At which biaxial strain in the (0001) plane does the mean nearest-neighbour distance of Si7Ge3 (R3m) come to 2.368 Å, within 0.001 Å? This is answered by PET-OMAD-S calculations carried out in UPET. Results can be obtained at -1, 0, +1 and +2 % and at no intermediate or additional settings.

At -1 %, a value of 2.363 Å is obtained. It is known that stretching a crystal usually moves its atoms apart. With the current value too low, 0 % was therefore chosen next, and 2.368 Å was obtained. This result lies within the tolerance of the target value, so no further runs were made.